Searching crystals of space group P312 for a wanted value of lattice parameter a

The target was a lattice parameter a of 7.228 Å, with a tolerance of 0.090 Å, and the candidates were 9 crystals of space group P312. Each run used SevenNet-l3i5 in SevenNet and covered a single candidate.

The known mean atomic mass of each candidate is given below.

<table>
<tr><th>candidate</th><th>mean atomic mass (u)</th></tr>
<tr><td>MnCdTe2</td><td>105.64</td></tr>
<tr><td>LaTiAsO6</td><td>39.74</td></tr>
<tr><td>LaTiSbO6</td><td>44.95</td></tr>
<tr><td>NbAl10W</td><td>45.55</td></tr>
<tr><td>AlInCu2O4</td><td>41.61</td></tr>
<tr><td>SrMnTeO6</td><td>40.68</td></tr>
<tr><td>Al10WMo</td><td>45.80</td></tr>
<tr><td>LaTiBiO6</td><td>54.64</td></tr>
<tr><td>LiNiBrO6</td><td>26.84</td></tr>
</table>

For crystals of space group P312, earlier results indicated that a higher mean atomic mass mostly went with a larger lattice parameter a. We used this to choose among the candidates.

Starting with LaTiAsO6, we found a lattice parameter a of 5.086 Å.

Since the value was below the target, the search moved to a higher mean atomic mass with MnCdTe2, at 105.64 u, which gave 7.388 Å.

Since the last result was too high, a candidate with a lower mean atomic mass was taken. For LaTiBiO6 (54.64 u), 5.426 Å was obtained.

After three runs, the search was stopped. The results gathered and the guiding rule placed the mean atomic mass of the wanted crystal between 54.64 u and 105.64 u, but no remaining candidate had a value there. Of the crystals computed, MnCdTe2 came closest, with 7.388 Å.